The goal was to find, among 15 crystals of three elements, a crystal with a density of 4.9 g/cm³, give or take 0.2 g/cm³. Candidates were calculated one by one with r2SCAN+D4 in VASP. The mean atomic mass was already known for every candidate, as the table below lists.

```
candidate	mean atomic mass (u)
CsKSe (half-Heusler)	83.7
CdHg4Se5 (I-4m2)	131.0
NaInSe2 (R-3m)	73.9
In3Sb2N (Immm)	100.3
In2TeSe (P6_3mc)	109.1
CsSeN (Amm2)	75.3
MgHgTe2 (P-4m2)	120.0
MgCuO2 (P-6m2)	30.0
AgNO2 (Imm2)	38.5
Ga4PN3 (P-43m)	44.0
K4BrCl3 (Im-3m)	42.8
InBiS3 (R3m)	84.0
MgCd2Se3 (P3m1)	81.0
Cd2HgSe3 (P3m1)	110.4
BiSCl (Pnma)	92.2
```

Earlier results for crystals of three elements showed that those with a higher mean atomic mass mostly had a higher density, and this guided the choice.

1. First came MgHgTe2, and its density turned out to be 5.8 g/cm³.
2. With the result too high, the next pick was In3Sb2N, whose mean atomic mass was lower at 100.3 u. It gave 7.2 g/cm³.
3. Contrary to the rule of thumb, In3Sb2N took the value further from the target. The mean atomic mass alone did not decide the outcome, and the search continued. Since the value was above the target, Ga4PN3 was tried next, with a lower mean atomic mass of 44.0 u. The result was 5.5 g/cm³.
4. Too high, and the search moved to a lower mean atomic mass, choosing MgCuO2 (30.0 u), which gave 4.6 g/cm³.
5. According to a linear estimate, the target corresponded to a mean atomic mass of about 34.7 u. The best match left was AgNO2, at 38.5 u, giving 4.9 g/cm³.

This crystal met the target, and the search ended there.